**Screening of crystals of space group Pm for a given mean nearest-neighbour distance**

The question is which of 12 crystals of space group Pm has a mean nearest-neighbour distance of 2.250 Å, within 0.040 Å. The mean nearest-neighbour distance is calculated for one candidate at a time with PET-OMat-S+D3(BJ) in UPET 0.3.1. The candidates are listed below together with their mean atomic mass, which is known in advance.

```
candidate,mean atomic mass (u)
Ta3Al3N8,53
Bi4Se3SCl4,104
Mg3HgSeS3,56
Sb5As3Se12,89
Bi4Se5S,126
WMo3Se3S5,72
ZrSi4GeN8,28
ZrSnSe2S2,72
AlGa2BAs4,60
Cd4Te2SeS,102
AlIn3P4,62
Mg4Zn4Te5Se3,77
```

For crystals of space group Pm, the mean nearest-neighbour distance is mostly larger where the mean atomic mass is higher, according to earlier results. This relation informs the selection. The first crystal taken up is Sb5As3Se12, and its mean nearest-neighbour distance is found to be 2.594 Å. Since the value exceeds the target, the next candidate should have a lower mean atomic mass. The calculation for AlIn3P4, whose mean atomic mass is 62 u, gives 2.451 Å. The result lies above the target. Moving to a lower mean atomic mass, the next candidate is Ta3Al3N8 (53 u), which gives 1.907 Å. The straight line defined by the two most recent results reaches the target at a mean atomic mass near 59 u. Accordingly, AlGa2BAs4 is calculated next, its mean atomic mass of 60 u being the closest among those left. The result is 2.275 Å. This satisfies the tolerance, so the crystal is the one sought. The search required four runs in total.